# Screening point defects in crystals that contain molybdenum for a chosen defect formation energy

The task: find, among 14 point defects in crystals that contain molybdenum, a crystal whose defect formation energy is 1.75 eV within 0.10 eV. We run PET-OMat-S in UPET 0.3.1, one candidate at a time. The table shows the maximum shift of a host atom of every candidate, taken from earlier calculations.

\begin{tabular}{lrrr}
\hline
candidate & crystal structure & defect & max. shift of a host atom (Å) \\
\hline
RuMoP & P-62m & Ru-on-Mo antisite, cell of 27 atoms & 0.034 \\
MoS2 & – & Mo vacancy, sheet, cell of 35 atoms & 0.065 \\
Al5Mo & P6\_322 & Al-on-Mo antisite, cell of 48 atoms & 0.088 \\
WMoN2 & P3m1 & N vacancy (next to 3 Mo and 1 W), cell of 35 atoms & 0.156 \\
WMoSi4 & C2/m & Mo-on-W antisite, cell of 36 atoms & 0.004 \\
Fe3Mo & P6\_3/mmc & Mo vacancy, cell of 23 atoms & 0.072 \\
W2Mo2Si5Ge3 & Pm & H interstitial, cell of 25 atoms & 0.171 \\
NiMoP2 & P6\_3/mmc & Ni-on-Mo antisite, cell of 32 atoms & 0.053 \\
TiMoN2 & P-6m2 & Ti vacancy, cell of 35 atoms & 0.082 \\
Ti2MoSi2 & P4/mbm & Ti-on-Mo antisite, cell of 40 atoms & 0.018 \\
MoTeS & – & Te vacancy, sheet, cell of 35 atoms & 0.116 \\
GaMo6Sb & Pm-3 & Mo-on-Ga antisite, cell of 32 atoms & 0.023 \\
CrMo3C2N2 & P-6m2 & N-on-C antisite, cell of 32 atoms & 0.045 \\
VWMoSi6 & Fmm2 & W-on-Si antisite (next to 3 Mo, 5 Si, 1 V and 1 W), cell of 27 atoms & 0.147 \\
\hline
\end{tabular}

Among point defects in crystals that contain molybdenum, a larger maximum shift of a host atom has mostly gone with a higher defect formation energy in earlier results. That guides which candidate we try.

The first candidate is the Te vacancy in MoTeS, and its defect formation energy comes out as 1.90 eV. Too high, which points to a smaller maximum shift of a host atom. The Al-on-Mo antisite in Al5Mo, at 0.088 Å, gives 2.70 eV. The Al-on-Mo antisite in Al5Mo broke the pattern and moved away from the target. Maximum shift of a host atom is only a guide, and we continue the search. Since that is too high, we choose the Ni-on-Mo antisite in NiMoP2, with a smaller maximum shift of a host atom of 0.053 Å, and obtain 1.75 eV. That matches the target 1.75 eV within the tolerance, so this is the crystal we wanted.